The band gap of MgGeSe3 (R3c) is to be brought to 0.20 eV, with a tolerance of 0.01 eV, by varying the share of Ge replaced by Si. All values are obtained from PBEsol calculations in GPAW. Calculations can be carried out at the following settings only: 0, 25, 50, 75 and 100 %.

First, the calculation is carried out at 75 %. The result is 0.30 eV.

A value above the target is obtained, and a second point is needed to see the trend. At 25 %, the result is 0.20 eV.

At 25 %, a value of 0.20 eV is found, which meets the target. The search is therefore complete.